The electron affinity of MgO (wurtzite) was to be brought to 2.33 eV, within 0.01 eV, by choice of the thickness of a film with (10-10) faces. The runs used MS2 in VASP. The structures used here came from an earlier relaxation with r2SCAN. No runs were possible between or beyond the listed settings, which were 5.7, 8.6, 11.4 and 14.3 Å.

The run at 5.7 Å came first and gave 2.45 eV. After the first run at an extreme setting gave a value that was too high, the search was limited to settings on one side. The result for 11.4 Å was 2.35 eV. This moved toward the target without reaching it, so the search went further, to 14.3 Å, which gave 2.32 eV. That met the target of 2.33 eV within the tolerance, so the search stopped.